**Screening crystals of four elements by effective hole mass**

The search looks among 8 crystals of four elements for one with an effective hole mass of 2.21 mₑ ± 0.10 mₑ. Candidates are calculated one by one with BLYP in SIESTA. All calculations used structures relaxed beforehand with PBE.

The candidates and their band gaps, as obtained in earlier calculations, are as follows.

```
candidate    structure  band gap (eV)
Ga2InAsP2         Imm2          0.466
ScIn2BN4            Pm          1.028
MgZn4Se4S          R3m          1.494
Sn4BiSb3O14       R-3m          2.206
BaAl2SnO6           R3          1.827
Sn4Bi3SbO14       R-3m          2.393
Mg14SiGeN12       I222          1.707
Y2Ni2BiSb          R3m          0.307
```

Within crystals of four elements, earlier results link a larger band gap to a larger effective hole mass in most cases. Candidates are chosen with this in mind.

For Y2Ni2BiSb, the first candidate, the effective hole mass comes out at 0.21 mₑ.

The result falls short of the target. Moving to a larger band gap, we take Mg14SiGeN12 (1.707 eV), which gives 1.22 mₑ.

That is too low, so a crystal with a larger band gap comes next: Sn4BiSb3O14, with a band gap of 2.206 eV. It gives 3.08 mₑ.

A linear estimate from the last two results points to a band gap near 1.973 eV. The closest remaining candidate is BaAl2SnO6, at 1.827 eV, with 1.40 mₑ.

Based on the results so far and the search rule, the wanted crystal should have a band gap between 1.827 eV and 2.206 eV. None of the untried candidates lies in this range. The closest result was that of BaAl2SnO6, at 1.40 mₑ.